The biaxial strain in the (0001) plane that gives NaScO2 (R-3m) a chosen volume per atom

For NaScO2 (R-3m), the volume per atom depends on biaxial strain in the (0001) plane. The aim is a value of 12.43 Å³, within 0.04 Å³. The calculations are done with PBEsol in Quantum ESPRESSO. The settings at which a calculation may be performed are restricted to 0, +1.5, +3 and +4.5 %.

The first run is at 0 %. It gives 11.60 Å³. So far the result was too low. It is known that stretching a crystal usually gives it more volume. That pointed to +1.5 % as the next setting. The run gave 11.87 Å³. Draw a straight line through the last two results. It meets the target near +4.6 %. The closest setting is +4.5 %, which gives 12.41 Å³. This result is within the tolerance. In total the search used three runs.